The lattice parameter a of ZrSi2GeO8 (C2/m) as a function of pressure

At what pressure would the lattice parameter a of ZrSi2GeO8 (C2/m) reach 8.721 Å, within 0.005 Å? Calculations with r2SCAN in VASP were used to find out. Only a fixed set of settings was available for the simulations: 0, 2, 4, 6 and 8 GPa.

The first run, at 6 GPa, gave 8.694 Å. With the current value too low, the search drew on a basic fact: pressure usually shortens the lattice parameters. Following it, the next run was made at 4 GPa and gave 8.719 Å. That settled it. The result lay within the tolerance, and two runs had been enough.